Which biaxial strain in the (0001) plane yields the wanted density of states near the Fermi level for CoCuPt (P3m1)

The density of states near the Fermi level of CoCuPt (P3m1) should come to 0.87 states/eV per atom, within 0.01 states/eV per atom. The biaxial strain in the (0001) plane that achieves this is sought with PBEsol in GPAW. Runs are possible only at -1.6, -0.8, 0, +0.8 and +1.6 %.

At 0 %, the first result is 0.92 states/eV per atom. Too high so far. With a single point the direction is unknown, so -0.8 % is tried next, giving 0.90 states/eV per atom. By a linear estimate, the target lies near -2.00 %. The next run uses the nearest setting, -1.6 %, and returns 0.87 states/eV per atom. Close enough to 0.87 states/eV per atom. The search stops after three runs.